# Search over pressure for a target lattice parameter c in MgZnGeSb2 (P-6m2)

At which pressure does the lattice parameter c of MgZnGeSb2 (P-6m2) reach 16.719 Å, within 0.008 Å? Calculations with r2SCAN in VASP 6.6.1 answer this. Runs are possible only at 0, 0.5, 1 and 1.5 GPa.

A first calculation at 0 GPa returns 16.891 Å. It is known that pressure usually shortens the lattice parameters. With the current value too high, that points to 1 GPa, and the run there gives 16.755 Å.

That step went the right way but not far enough, so 1.5 GPa is next. It gives 16.722 Å. This falls within the tolerance, so the search for 16.719 Å ends with three runs.